The task is to determine the biaxial strain in the (0001) plane that brings the band gap of ZrSiC2 (R3m) to 1.02 eV, allowing a deviation of 0.01 eV. Each run is a PBEsol calculation in Elk. Structural relaxation was carried out separately, with PBE, prior to these calculations. Consider only 0, +1.5, +3 and +4.5 %, since runs at any other setting are not possible here.

The first run, at 0 %, gives 0.95 eV. At the outermost setting the value is too low. The remaining candidates all lie on one side, and the next is +1.5 %. This run gives 1.03 eV.

Since this agrees with the target 1.02 eV within the tolerance, the search stops here. The exact value 1.02 eV corresponds, by interpolation between runs, to about +1.31 %.